The aim is to find, among 12 crystals of space group P-3m1 that contain tellurium, a crystal whose volume per atom comes to 28.086 Å³ within 0.400 Å³. The volume per atom of one candidate at a time is calculated with LDA in GPAW 26.7.0.

Each candidate's mean atomic mass was already known, and these values are collected below.

```
candidate  mean atomic mass (u)
GeSn2Te3                 115.47
Ga4TeSe3                  80.43
ZnPb2Te3                 143.76
MoTeS                     85.20
MoTeSe                   100.84
Bi2SbTe3                 153.75
WTeS                     114.50
CdPb2Te3                 151.60
GaAuTe2                  130.47
AlAuTe2                  119.79
HgPb2Te3                 166.30
ZrSnTe4                  120.06
```

For crystals of space group P-3m1 that contain tellurium, earlier results show that the mean atomic mass and the volume per atom mostly rise together, with a higher mean atomic mass usually meaning a larger volume per atom. This pattern guided which candidates were tried.

The search begins with Ga4TeSe3, and the calculation gives 24.842 Å³.

To bring the value up, the search turns to MoTeSe, which has a higher mean atomic mass of 100.84 u. Its result is 21.468 Å³.

Contrary to the rule of thumb, MoTeSe took the value further from the target. The mean atomic mass evidently does not decide the outcome by itself, and the search goes on. Being below the target, this calls for a higher mean atomic mass. The next candidate is therefore ZnPb2Te3, whose mean atomic mass of 143.76 u leads to 28.423 Å³.

That result matches the target of 28.086 Å³, so this crystal is the one that was sought.